To find which of 12 crystals that contain zinc reaches a minimum direct gap of 2.260 eV within 0.200 eV, calculations with PBE0@PBE in GPAW are made candidate by candidate. Structural relaxation preceded these calculations and was done with PBE. Already known for each candidate is the mean atomic mass, given in the following table.

| candidate | mean atomic mass (u) |
|---|---|
| LiZnF3 (Cmcm) | 25.9 |
| ZnGaS2Cl (P2/m) | 46.9 |
| Zn2SeS (Pmc2_1) | 60.4 |
| ZnSiO3 (Ibam) | 28.3 |
| ZnF2 (rutile) | 34.5 |
| ZnSnO2 (R-3m) | 54.0 |
| MgZn3Se2S2 (P3m1) | 55.3 |
| MgZn7O8 (Pm) | 38.1 |
| Mg2Zn2Te3Se (Pmm2) | 80.1 |
| Mg3ZnO4 (C2/m) | 25.3 |
| ZnGeN2 (P2_1/c) | 41.5 |
| MgZn3O4 (P3m1) | 35.6 |

For crystals that contain zinc, earlier results indicate that the minimum direct gap is mostly smaller where the mean atomic mass is higher. The search uses this as a guide.

1. For MgZn3O4, the first candidate, the result is 3.558 eV.
2. Since the result is too high, the next candidate has a higher mean atomic mass. This is ZnGeN2, at 41.5 u, and it gives 3.470 eV.
3. Next, because the value is too high, comes ZnSnO2, whose mean atomic mass of 54.0 u is higher. Its result is 1.934 eV.
4. Too low a result calls for a lower mean atomic mass, and ZnGaS2Cl, with 46.9 u, gives 2.526 eV.

The search ends here without a suitable crystal. Its guiding rule, applied to the results obtained so far, points to a mean atomic mass between 46.9 u and 54.0 u, yet no remaining candidate lies in this interval. Closest was ZnGaS2Cl, with 2.526 eV.